### Exercise: the minimum direct gap of AlBN2 (P3m1) as a function of the biaxial strain in the (0001) plane

Suppose we need AlBN2 (P3m1) with a minimum direct gap of 4.18 eV, within 0.04 eV. Which biaxial strain in the (0001) plane achieves this? Calculations with PW91 in SIESTA 5.4.2 will tell. Calculations are available only at the following settings: 0, +1.5, +3 and +4.5 %.

To start, we try +1.5 %, which gives 4.80 eV. So far the value is above the target. A second point at 0 % gives 5.05 eV.

Fitting a straight line to the last two results puts the target at roughly +5.2 %. Running at +4.5 %, the nearest setting, gives 4.17 eV. We have reached the target of 4.18 eV within the tolerance, so we stop.